**Adjusting the biaxial strain in the (100) plane to obtain the required band gap in ZnGeSeC (I2_12_12_1)**

The aim is to find the biaxial strain in the (100) plane at which the band gap of ZnGeSeC (I2_12_12_1) reaches 0.39 eV, to within 0.01 eV. This is answered with r2SCAN calculations in GPAW. Note on method: the structures were relaxed with PBEsol ahead of, and independently of, the calculations reported here. Runs may be carried out at 0, +1.5, +3 and +4.5 %, and at no other settings.

Run one is made at 0 % and gives 0.31 eV. Next is +1.5 %, which gives 0.39 eV. It was chosen because the first run, at an extreme of the range, gave a value below the target, so only one side of the range was left to search. This is within tolerance of the target, so the search ends here.